Runs with PET-OMAD-S in UPET 0.3.1 were used to locate the pressure at which the mean nearest-neighbour distance of GeSn (I-4m2) equals 2.8017 Å to within 0.0030 Å. Runs are restricted to the following settings: 0, 2, 4 and 6 GPa.

A first calculation at 0 GPa returns 2.8283 Å. So far the value is too high. The next setting follows from the fact that pressure usually brings the atoms closer together, which points to 2 GPa. Its result is 2.8024 Å. That meets the target within the tolerance, and the search ends there.